# Finding a desired elastic constant C11 among crystals that contain scandium

Target: an elastic constant C11 of 293.3 GPa, within 9.0 GPa. Candidates: 8 crystals that contain scandium. Method: SevenNet-l3i5 in SevenNet, one candidate per run. The mean nearest-neighbour distance of the candidates, from earlier calculations, is listed below.

```
candidate	structure	mean nearest-neighbour distance (Å)
MgScGaO4	R3m	1.9909
ScIn3	Cu3Au type	3.2077
LaScAl2O6	P4/mmm	2.0126
ScTaO4	I-4m2	2.0081
ScTiGa2O6	R3	1.9683
Sc2CdO4	I-4	2.0328
Sr2Sc2As2C	P-6m2	2.6682
Na3Sc3Ga2N6	P-6	2.0286
```

This trend holds for crystals that contain scandium in earlier results: a larger mean nearest-neighbour distance mostly means a lower elastic constant C11. It guides the next choice.

The first candidate is ScTaO4. Its elastic constant C11 comes out at 363.4 GPa. Too high, so a crystal with a larger mean nearest-neighbour distance is tried: Sc2CdO4, at 2.0328 Å, which gives 75.3 GPa. Below the target, the search moves to a smaller mean nearest-neighbour distance and takes LaScAl2O6 (2.0126 Å). This gives 297.2 GPa. It meets the target within the tolerance. The search ends after three runs.